The task is to find, among 11 crystals that contain nitrogen, the one with an elastic constant C44 of 158.9 GPa within 6.0 GPa. Calculations with PET-MAD-S 1.6 in UPET treat the candidates one by one. Earlier calculations provide the formation energy of every candidate. The table shows these values.

```
candidate    structure  formation energy (eV/atom)
Y5Al2N7           R-3m                      -1.649
NaSbN2           I-42d                       0.055
ScAl2B3N6         P31m                      -1.016
AlN        zinc blende                      -1.635
InBN2              R3m                       0.047
TiNbN2           P-3m1                      -1.644
YGa2N3           P-3m1                      -0.695
Ge5SnN8            I-4                      -0.044
HfMoN2           P-3m1                      -0.995
HfTiVN3           P3m1                      -1.703
HfNb4C2N3         R-3m                      -1.060
```

In earlier results for crystals that contain nitrogen, the elastic constant C44 is mostly lower when the formation energy is higher. The candidates are chosen with this in mind. YGa2N3 comes first and gives 92.4 GPa. Too low. A candidate with a lower formation energy follows, namely AlN at -1.635 eV/atom, and yields 193.4 GPa. The result exceeds the target. The search moves to a higher formation energy and takes ScAl2B3N6 (-1.016 eV/atom), which gives 18.1 GPa. That is too low, so the next candidate has a lower formation energy: HfNb4C2N3, with a formation energy of -1.060 eV/atom. It gives 161.4 GPa. This matches the target of 158.9 GPa, and the search ends after four runs.